### A survey of crystals of space group I-4m2 for a chosen effective hole mass

Calculations with SIESTA 5.4.2 at the PBEsol level are applied to 11 crystals of space group I-4m2, one at a time, to find a crystal whose effective hole mass is 0.835 mₑ within 0.030 mₑ. Previous calculations have established the band gap for each candidate, and the table that follows gathers these results.

| candidate | band gap (eV) |
|---|---|
| AlGa2Sb3 | 0.36 |
| Y2ScInN4 | 0.70 |
| Al2GaSbAs2 | 0.90 |
| Y2GaInN4 | 1.44 |
| YSc2InN4 | 0.63 |
| ZnCd4Se5 | 0.71 |
| AlGa5In2As8 | 0.37 |
| TiSi2C3 | 0.76 |
| YNbO4 | 1.80 |
| ScAlIn2N4 | 0.77 |
| CdPb4Se5 | 0.68 |

For crystals of space group I-4m2, earlier results show that the band gap and the effective hole mass mostly rise together, with a larger band gap usually coinciding with a larger effective hole mass, and the search made use of this.

The first calculation, for TiSi2C3, returns 0.710 mₑ. As the result falls short of the target, the search turns to a crystal with a larger band gap, namely ScAlIn2N4 (0.77 eV), and obtains 0.814 mₑ. As this result meets the target within the tolerance, this crystal is the one being looked for, and the search was complete after two runs.